The question addressed is at which biaxial strain in the (110) plane the density of IrO2 (rutile) comes to 11.12 g/cm³, within 0.02 g/cm³. It is answered with MACE-MPA-0 calculations in MACE. No settings other than 0, +0.5, +1 and +1.5 % can be used for runs.

A first run is made at +1.5 % and gives 10.94 g/cm³.

The value obtained so far is too low. Since stretching a crystal usually lowers its density, +1 % was run next, and 11.01 g/cm³ was obtained.

A linear estimate from the last two runs places the target at about +0.21 %. The run is made at 0 %, the nearest available setting, and gives 11.17 g/cm³.

By linear estimate, the target should be reached at about +0.31 %. The next run is therefore made at +0.5 %, which gives 11.09 g/cm³.

11.12 g/cm³ is bracketed by the results for 0 % and +0.5 %, two neighbouring settings, but neither result is within the tolerance, so no setting is found. The nearest result, 11.09 g/cm³, was obtained for +0.5 %. Interpolation along a straight line between the two gives about +0.31 %.